This entry tracks a search for the strain along [0001] under uniaxial stress that brings the maximum zone-centre phonon frequency without LO shift of ZnCdSeS (P3m1) to 276 cm⁻¹, within 1 cm⁻¹, using PET-OMAD-S calculations in UPET 0.3.1. Bear in mind that we can only look at 0, +1.2, +2.4 and +3.6 %, since those are the settings for which runs can be done here.

Starting from +1.2 %, the first result is 270 cm⁻¹. This falls short of the target, but a single run cannot tell which way to go. A second run at +2.4 % gives 265 cm⁻¹. From the last two runs, a linear estimate places the target at about -0.2 %. At 0 %, the closest available setting, the result is 275 cm⁻¹. The search is finished: the result lies within the tolerance, reached in three runs.

The runs described in this entry are summarised below, in the order in which they were run.

```
strain (%),"max. phonon at Γ, no LO shift (cm⁻¹)"
1.2,270
2.4,265
0,275
```